At which pressure does the lattice parameter c of BiSbO4 (P-4m2) reach 5.59 Å, within 0.01 Å? We answer this with PBE calculations in VASP. You can only run the calculation at the following settings: 0, 4, 8 and 12 GPa.

At 8 GPa, the first calculation gives 5.65 Å. At this point the result is too high, and pressure usually shortens the lattice parameters. The search therefore continues with 12 GPa, which yields 5.59 Å. This lies within the tolerance of the target, so no further runs are needed.